### FeNiPdPt (P2/m): density as controlled by strain along [100] under uniaxial stress

The question addressed here is what strain along [100] under uniaxial stress gives FeNiPdPt (P2/m) a density of 12.385 g/cm³, to within 0.010 g/cm³. Each step is a calculation with PBE, carried out in SIESTA 5.4.2. The available settings are limited to 0, +1.5, +3 and +4.5 %.

At +1.5 %, the starting point, the result is 12.562 g/cm³. It is known that stretching a crystal usually lowers its density. As the value at this point was too high, +3 % was chosen next and returned 12.472 g/cm³. The last two runs, joined by a straight line, point to about +4.4 %. Taking the nearest available setting, +4.5 %, gives 12.385 g/cm³. As this is close enough to the target of 12.385 g/cm³, no further runs were needed.